At what biaxial strain in the (0001) plane does GaAlN2 (P3m1) attain a band gap of 3.92 eV, to within 0.02 eV? Calculations with HSE06@PBE in GPAW are used to answer this. The geometries were taken from an earlier relaxation with PBEsol. Within this study, a crystal can be evaluated at -2, -1, 0, +1 and +2 % only.

At 0 %, the initial calculation yields 4.20 eV. As the result exceeds the target and its dependence on the setting is not yet known, a second point is taken at +1 %, which gives 4.10 eV. The last two results, joined by a straight line, point to about +2.8 %. Calculation at the nearest available setting, +2 %, returns 3.91 eV. This is within the tolerance around the target, and no further runs are needed. The search required three runs in total.

The following table summarises all runs in the sequence in which they were performed.

```
strain (%)  band gap (eV)
0                    4.20
1                    4.10
2                    3.91
```